At which pressure does the lattice parameter a of Pd (fcc) equal 3.895 Å, within 0.002 Å? Calculations with r2SCAN in VASP 6.6.1 settle it. Only 0, 2.5, 5 and 7.5 GPa can be used. Other settings are not available for runs.

First run: at 0 GPa, the value is 3.911 Å.
The value so far is too high. It is known that pressure usually shortens the lattice parameters. The next setting is therefore 2.5 GPa. It gives 3.894 Å.
That is close enough to 3.895 Å. No further runs are needed.